Here we search for the volume per atom that gives Cu (diamond) a pressure of −4.7 GPa, to within 0.7 GPa. The calculations are done with LDA, using the unnamed code. Only the following settings are open to us for calculations: 15.698, 17.063, 18.428 and 19.111 Å³. Any answer must come from one of these.

The first run, at 15.698 Å³, gives 8.0 GPa.

At this point the result is too high. Here a basic fact helps us: a smaller volume means a higher pressure. Following it, we choose 18.428 Å³ for the next run and obtain −5.0 GPa. That result lies within the tolerance, and we can stop here. The search took two runs.